Search over share of S replaced by Se for a target band gap in CdS (zinc blende)

The question for this part of the work was at what share of S replaced by Se the band gap of CdS (zinc blende) comes to 1.06 eV, within 0.03 eV. We answered it with PBE calculations in VASP. Only the settings 0, 25, 50, 75 and 100 % were available for runs, and no values between them have been computed.

We began at 75 % and obtained 0.59 eV. The result lay too low. To learn which way to move, we ran a second calculation at 100 %, giving 0.49 eV. The last step went the wrong way, so we moved to the other side, to 25 %, which gave 0.87 eV. Since the previous step moved the right way without reaching the target, the next run was placed further on, at 0 %, giving 1.04 eV. Since this is within the tolerance, the search was complete.